The question here is at which share of Bi replaced by Sb the band gap of MgBi2O6 (P4_2/mnm) reaches 0.803 eV, within 0.100 eV, and we answer it with r2SCAN+D3(BJ) calculations in the unnamed code. Only the settings 0, 25, 50, 75 and 100 % are available for runs, so the search is limited to these.

The first run, at 100 %, gives 2.206 eV.

The first run used the setting at the very end of the range, and its result came out too high. That leaves only the settings on one side of it, so the next run used 75 %, which gave 1.233 eV.

The change was in the right direction but not large enough, so the next run at 50 % goes further and gives 0.839 eV.

This lies within the tolerance of the target, so the search ends here, after three runs.